Finding the share of P replaced by As that gives CaAgP (P-62m) the desired volume per atom

This section follows a search for the share of P replaced by As that brings the volume per atom of CaAgP (P-62m) to 20.58 Å³, with a tolerance of 0.07 Å³, based on PBEsol runs in the unnamed code. Runs are available at 0, 33.3, 66.7 and 100 % and at no other settings, which means the setting in question can only be one of these.

The search begins at 0 %, where the result is 19.12 Å³. The first run sat at one end of the available settings, and its value came out too low. That left settings on one side only, so the search moved to 33.3 %, which gave 19.62 Å³. A straight line through the last two runs reaches the target at about 97 %, so the nearest available setting, 100 %, is taken next and gives 20.59 Å³. This satisfies the tolerance, and the search is complete.